The question is which of 11 crystals that contain potassium has a density of 4.37 g/cm³, to within 0.10 g/cm³. The density is calculated for one candidate at a time with PBE in the unnamed code.

The mean atomic mass is available for all the candidates, as follows.

| candidate | mean atomic mass (u) |
|---|---|
| KSiH (P4/mmm) | 22.73 |
| KC (Cmmm) | 25.55 |
| KGe3Pb (Pm-3m) | 92.84 |
| KSi2 (Pccm) | 31.76 |
| K3Be (P-6m2) | 31.58 |
| KTe6Br (P6/mmm) | 110.58 |
| KSi4I3 (Pm-3m) | 66.52 |
| K2Br (I4/mmm) | 52.70 |
| KZr2 (cubic Laves) | 73.85 |
| KCdCO3F (P-6m2) | 32.93 |
| KI (NiAs type) | 83.00 |

Previous results suggest that, for crystals that contain potassium, the density is mostly higher where the mean atomic mass is higher. Candidates are picked with this in mind.

1. We begin with K3Be. Its density is calculated as 0.95 g/cm³.
2. Too low. Moving to a higher mean atomic mass, we try KTe6Br (110.58 u), which gives 5.92 g/cm³.
3. Linear estimate from the last two results: a mean atomic mass of about 85.94 u. The closest remaining candidate is KI, at 83.00 u, which gives 2.97 g/cm³.
4. The last two results, joined by a straight line, point to a mean atomic mass of about 96.09 u. Running KGe3Pb (92.84 u), the nearest remaining, gives 4.37 g/cm³.

This crystal is the one sought, and the search ends.